## Searching among crystals of space group P-4m2 that contain arsenic for a given density

One at a time, 15 crystals of space group P-4m2 that contain arsenic are calculated with MACE-MPA-0 in MACE 0.3.16 until one has a density of 4.55 g/cm³, within 0.07 g/cm³. The candidates and their known mean atomic mass are as follows:

| candidate | mean atomic mass (u) |
|---|---|
| GaAlAs2 | 62 |
| In2AsN | 80 |
| Al2BiAs | 84 |
| Ga2SbAs | 84 |
| InBAs2 | 69 |
| Al2SbAs | 63 |
| Na2ZnFeAs2 | 53 |
| AlSbAs2 | 75 |
| AlInSbAs | 85 |
| B2SbAs | 55 |
| Al2AsP | 40 |
| Nb2AsPO10 | 32 |
| Al2Ga2Sb3As | 79 |
| In2SbAs | 107 |
| Al2GaIn3As6 | 76 |

For crystals of space group P-4m2 that contain arsenic, earlier results link a higher mean atomic mass to a higher density in most cases, which guides the choice of candidate.

1. The first result, for Al2GaIn3As6, is 4.80 g/cm³.
2. The value is too high, so InBAs2 is tried next for its lower mean atomic mass of 69 u. It gives 5.47 g/cm³.
3. The result for InBAs2 moved away from the target, against the rule of thumb, so the mean atomic mass is not all that counts. The search goes on. Being above the target, the result calls for a lower mean atomic mass. The next candidate, Al2AsP at 40 u, gives 3.02 g/cm³.
4. Through the last two results, a straight line meets the target near a mean atomic mass of 58 u. B2SbAs, with 55 u, is closest of those left and gives 5.66 g/cm³.
5. The last two results, joined by a straight line, suggest a mean atomic mass of about 49 u. Among the rest, Na2ZnFeAs2 (53 u) is nearest. It gives 4.54 g/cm³.

Being close enough to 4.55 g/cm³, this crystal ends the search.